# Which of the crystals that contain tin reaches a given formation energy

To find a crystal with a formation energy of -1.2709 eV/atom, within 0.0900 eV/atom, candidates from a set of 10 crystals that contain tin are calculated one by one. The calculations use r2SCAN in the unnamed plane-wave code.

For every candidate, the mean atomic mass is already known. It is given in the following table.

| candidate | structure | mean atomic mass (u) |
|---|---|---|
| MgSnO2 | P4/nmm | 43.8 |
| MnCo2Sn | Heusler | 72.9 |
| Cu2GeSnO6 | R3 | 41.4 |
| Co3Ni3Sn4S4 | Cm | 68.3 |
| InCu2Sn | P-6m2 | 90.2 |
| Ti2GeSnO8 | Pmmm | 34.6 |
| CaCuAuSn2 | P2/c | 107.6 |
| Zn2Sn2AsP3 | C2 | 67.0 |
| Ba2Sn3O8 | C2/m | 58.4 |
| AlCuSn | Ima2 | 69.7 |

Earlier results for crystals that contain tin show that those with a higher mean atomic mass mostly have a higher formation energy. This guides the choice of candidates.

The search begins with AlCuSn, which gives 0.0573 eV/atom.

Too high, so the next choice is Cu2GeSnO6, whose mean atomic mass is lower (41.4 u). The result is -1.2678 eV/atom.

This is the crystal that was looked for, found after two runs.